Calculations with PBE in VASP were used to find which of 12 crystals that contain tantalum has a mean nearest-neighbour distance of 2.53 Å, within 0.03 Å. We calculated one candidate at a time. The candidates and their known mean atomic mass are listed below.

```
candidate,mean atomic mass (u)
TaWB4 (P-6m2),68
TaCrN2 (Imm2),65
TaWMo2 (Heusler),139
TaNbC2 (Pmmn),74
TaNb2C3 (Cm),67
TaAsO (P2_1/c),91
TaSbO5 (I4mm),55
TaNbP2 (Pmma),84
Ta2NbVSi2 (P3m1),94
TaCoMo (P3m1),112
TaNb2C3 (C2/c),67
TaNbV2O8 (Immm),42
```

In earlier results for crystals that contain tantalum, crystals whose mean atomic mass is higher mostly have a larger mean nearest-neighbour distance. We rely on this trend when selecting candidates.

The first calculation, for TaCoMo, gave 2.67 Å. Since the value was above the target, we chose a crystal with a lower mean atomic mass. The choice was Ta2NbVSi2, at 94 u, which gave 2.52 Å. It is therefore the crystal that was looked for. The search required two runs.